Finding the biaxial strain in the (001) plane that gives La4ZnAs4O (P-43m) a chosen density

We ask at which biaxial strain in the (001) plane the density of La4ZnAs4O (P-43m) reaches 6.460 g/cm³, within 0.020 g/cm³, and answer with SevenNet-l3i5+D3(BJ) calculations in SevenNet 0.13.0. We restrict the search to -3, -1.5, 0, +1.5 and +3 %, since these are the only settings at which a run is possible.

At 0 %, our first run yields 6.298 g/cm³. So far the result is too low. We know that stretching a crystal usually lowers its density. This points us to -3 %, and the run there gives 6.461 g/cm³. This result meets the target within the tolerance, and the search ends. An interpolation gives about -2.98 % as the setting for exactly 6.460 g/cm³.